### Search over thickness of a film with (010) faces for the target mean nearest-neighbour distance of SrW2O6 (C2/m)

For SrW2O6 (C2/m), we vary the thickness of a film with (010) faces and calculate the mean nearest-neighbour distance with PET-MAD-S 1.6 in UPET until it meets 1.9114 Å, within 0.0030 Å. Only the settings 4.4, 8.8, 13.2 and 17.6 Å are available for runs.

The search begins at 4.4 Å, with a result of 1.8848 Å. The opening run at the extreme setting falls short of the target. This leaves settings on one side only, and 13.2 Å comes next, with a result of 1.9314 Å. Since the runs at 4.4 Å and 13.2 Å bracket the target, we try 8.8 Å in between and obtain 1.9133 Å. The target of 1.9114 Å is met within the tolerance, so no further run is needed.